It is to be determined at which biaxial strain in the (0001) plane the density of Co3Au3Sn2 (P-6m2) reaches 13.58 g/cm³, within 0.03 g/cm³. This is answered by calculations with PBEsol in VASP 6.6.1. No setting other than -1.5, 0, +1.5 and +3 % can be used in a run.

The initial setting is 0 %, for which the calculation gives 13.38 g/cm³.

The value obtained so far is too low. Since stretching a crystal usually lowers its density, the next run is made with -1.5 %, which gives 13.57 g/cm³. This is within the tolerance around the target of 13.58 g/cm³, and the search is ended after two runs.